For HfSe2 (CdI2 type), we searched for the share of Hf replaced by Zr at which the lattice parameter a equals 3.7361 Å to within 0.0009 Å, using PBE+D3(BJ) as implemented in the unnamed code. Only the settings 0, 33.3, 66.7 and 100 % are accessible in these calculations.

A first run at 0 % gives 3.7176 Å.

Because the first run was made at an extreme setting and its value came out too low, the search can move in one direction only. With 33.3 %, the result is 3.7241 Å.

A straight line through the last two runs reaches the target at about 95 %. The nearest available setting is 100 %, which gives 3.7361 Å.

This is within the tolerance, so the search is complete.